## Adjustment of strain along [001] under uniaxial stress to obtain a prescribed minimum direct gap for AlHO2 (Pa-3)

The strain along [001] under uniaxial stress at which the minimum direct gap of AlHO2 (Pa-3) equals 5.274 eV within 0.010 eV is sought. Calculations are carried out with PBEsol in the unnamed plane-wave code. No setting other than 0, +0.8, +1.6 and +2.4 % can be used in a run.

Starting at 0 %, the first result is 5.421 eV. With the first run made at a limit of the range and its value too high, settings on only one side are left for consideration. +0.8 % is selected next. The result is 5.346 eV. The last two runs are joined by a straight line, which meets the target at roughly +1.57 %. A run at +1.6 %, the nearest available setting, yields 5.271 eV. This is within the tolerance around the target of 5.274 eV, and the search is ended after three runs.